The task is to find, among 9 crystals with the rock-salt structure, one with a minimum direct gap of 4.73 eV ± 0.10 eV. The candidates are calculated one after another with HSE06@PBE in GPAW. The crystal structures were relaxed beforehand with r2SCAN. The search is guided by the mean atomic mass, which is known for all candidates:

```json
[
  {"candidate": "RbCl", "mean atomic mass (u)": 60.5},
  {"candidate": "NaCl", "mean atomic mass (u)": 29.2},
  {"candidate": "KCl", "mean atomic mass (u)": 37.3},
  {"candidate": "LiCl", "mean atomic mass (u)": 21.2},
  {"candidate": "RbI", "mean atomic mass (u)": 106.2},
  {"candidate": "RbBr", "mean atomic mass (u)": 82.7},
  {"candidate": "BaS", "mean atomic mass (u)": 84.7},
  {"candidate": "CsCl", "mean atomic mass (u)": 84.2},
  {"candidate": "AlN", "mean atomic mass (u)": 20.5}
]
```

For crystals with the rock-salt structure, earlier results suggest that a higher mean atomic mass usually comes with a smaller minimum direct gap, so the choice follows that trend.

1. For RbBr, chosen first, the result is 5.38 eV.
2. The value is too high. Moving to a higher mean atomic mass, we calculate RbI, whose mean atomic mass is 106.2 u, and obtain 4.74 eV.

Its result lies within the tolerance, so this is the crystal that was looked for.